Calculations with r2SCAN+rVV10 in the unnamed plane-wave code, one candidate at a time, are used to find which of 13 crystals that contain boron has an elastic constant C12 of 206.03 GPa, allowing 5.00 GPa.

Earlier calculations already provide the mean nearest-neighbour distance of each candidate, listed in the table below.

```json
[
  {"candidate": "WB2", "structure": "P6_3/mmc", "mean nearest-neighbour distance (Å)": 1.93},
  {"candidate": "CrB2", "structure": "P6_3/mmc", "mean nearest-neighbour distance (Å)": 1.85},
  {"candidate": "BN", "structure": "R3m", "mean nearest-neighbour distance (Å)": 1.44},
  {"candidate": "InBO3", "structure": "R-3c", "mean nearest-neighbour distance (Å)": 1.53},
  {"candidate": "VB2", "structure": "P6_3/mmc", "mean nearest-neighbour distance (Å)": 1.87},
  {"candidate": "Ba3BPO3", "structure": "P6_3/mmc", "mean nearest-neighbour distance (Å)": 2.14},
  {"candidate": "BP", "structure": "P6_3/mmc", "mean nearest-neighbour distance (Å)": 1.85},
  {"candidate": "GaBO3", "structure": "R-3c", "mean nearest-neighbour distance (Å)": 1.50},
  {"candidate": "BP", "structure": "R3m", "mean nearest-neighbour distance (Å)": 1.85},
  {"candidate": "TaB2", "structure": "P6_3/mmc", "mean nearest-neighbour distance (Å)": 1.95},
  {"candidate": "Pb3BPO3", "structure": "P6_3/mmc", "mean nearest-neighbour distance (Å)": 2.03},
  {"candidate": "BN", "structure": "P-6m2", "mean nearest-neighbour distance (Å)": 1.44},
  {"candidate": "MoB2", "structure": "P6_3/mmc", "mean nearest-neighbour distance (Å)": 1.93}
]
```

For crystals that contain boron, previous calculations show that those with a larger mean nearest-neighbour distance usually have a lower elastic constant C12, and the search makes use of this trend. First in line is VB2, with a calculated elastic constant C12 of 105.51 GPa. Being too low, the result points towards a smaller mean nearest-neighbour distance, so BN (R3m) is tried next. Its mean nearest-neighbour distance is 1.44 Å, and it yields 203.16 GPa. That falls inside the tolerance, so this is the crystal the search set out to find.